The question here is which of 15 crystals of space group I-42d has a density of 7.104 g/cm³ to within 0.200 g/cm³. We calculate the density candidate by candidate with HSE06, using VASP.

We start from the mean atomic mass, known in advance for all candidates:

| candidate | mean atomic mass (u) |
|---|---|
| CdGeN2 | 53 |
| InAgSe2 | 95 |
| CuSbN2 | 53 |
| LiAlS2 | 25 |
| GeS2 | 46 |
| MgSiP2 | 29 |
| InAuTe2 | 142 |
| GaAuTe2 | 130 |
| MgZnSe2 | 62 |
| ScCuSe2 | 67 |
| AlAgTe2 | 98 |
| CdGeP2 | 62 |
| MgCN2 | 16 |
| CdSnSb2 | 119 |
| SnS2 | 61 |

Among crystals of space group I-42d, a higher mean atomic mass has mostly gone together with a higher density in earlier results. This trend guides which candidate we try next.

Calculating MgZnSe2 first, we find a density of 4.167 g/cm³.

This is too low, so we turn to a crystal with a higher mean atomic mass: CdSnSb2, whose mean atomic mass is 119 u. It gives 5.670 g/cm³.

Being below the target, this calls for a candidate with a higher mean atomic mass. InAuTe2, at 142 u, gives 7.096 g/cm³.

That result lies within the tolerance, which makes this crystal the one sought. The search took three runs in total.